The question was which of 9 crystals that contain nitrogen comes to a Debye temperature of 501.1 K, within 20.0 K. I calculated the Debye temperature one candidate at a time with rev-vdW-DF2 in VASP. The table below lists the volume per atom of each candidate, taken from earlier calculations.

```
candidate    structure  volume per atom (Å³)
InN        zinc blende                 15.85
B3AsN2              Cm                 10.55
InBAsN            Amm2                 19.79
InN          rock salt                 12.83
Li2C2SN2O           Pm                 15.02
ScN          rock salt                 11.34
Ag2C2SN2O           Pm                 17.21
AlBAsN            Amm2                 16.46
HfN          rock salt                 11.51
```

For crystals that contain nitrogen, earlier results show the volume per atom and Debye temperature mostly move in opposite directions: where the volume per atom is larger, the Debye temperature is mostly lower. That guided the choice.

To begin with I took InBAsN, which gave 262.1 K. Since the result was below the target, I moved to AlBAsN, with a smaller volume per atom of 16.46 Å³, and got 403.8 K. The last two results, joined by a straight line, point to a volume per atom of about 14.17 Å³. Among the remaining crystals Li2C2SN2O is closest, with 15.02 Å³, and it gave 347.7 K. Against expectation, the value for Li2C2SN2O drifted away from the target, a sign that the volume per atom is not all that matters. I went on searching. Since the result was below the target, I moved to InN (rock salt), with a smaller volume per atom of 12.83 Å³, and got 486.2 K. This is therefore the crystal the search was meant to find, reached after four runs.